The aim is to find, among 11 crystals of space group P3m1, one with an effective hole mass of 0.186 mₑ to within 0.040 mₑ. Each candidate was calculated in turn with PBEsol in VASP.

The band gap of each candidate is already known from earlier calculations:

```
candidate    band gap (eV)
AlIn5As3P3           0.300
KLiS2                1.366
ScAl4BN6             2.332
Hf2SnPb3O9           2.966
Sc6AlGaN8            0.801
Li3Ag3I5Br           1.378
KLaZnH6              1.355
Mg2Zn3BeTe6          1.492
YGa2In3N6            0.551
La5AlO9              2.445
Cd4Te3Se             0.322
```

The choice is guided by earlier results for crystals of space group P3m1: in these, a larger band gap usually comes with a larger effective hole mass. First up is YGa2In3N6: its effective hole mass comes out at 1.210 mₑ. Too high. A smaller band gap should help, so AlIn5As3P3 (0.300 eV) comes next, giving 0.075 mₑ. From the last two runs, a linear estimate points to a band gap of about 0.325 eV. Cd4Te3Se, with 0.322 eV, is closest among the rest and yields 0.130 mₑ. The search ends without a match. Judging by the results so far and the rule that guided the search, the crystal sought should have a band gap between 0.322 eV and 0.551 eV, but none of the untried candidates falls within that range. The closest result was that of Cd4Te3Se, at 0.130 mₑ.